We looked for the biaxial strain in the (010) plane at which the mean nearest-neighbour distance of Al3In3As2P4 (Cm) comes to 2.4303 Å, allowing a tolerance of 0.0010 Å. Each run used PET-OMat-S+D3(BJ) in UPET 0.3.1. Bear in mind that we can only look at -0.8, 0, +0.8 and +1.6 %, since those are the settings for which runs can be done here.

A first calculation at 0 % yields 2.4205 Å. The value so far is too low. Since stretching a crystal usually moves its atoms apart, the next setting to try is +1.6 %, which gives 2.4404 Å. A straight line through the last two runs reaches the target at about +0.79 %. The nearest available setting is +0.8 %, which gives 2.4304 Å. The search is finished: the result lies within the tolerance, reached in three runs.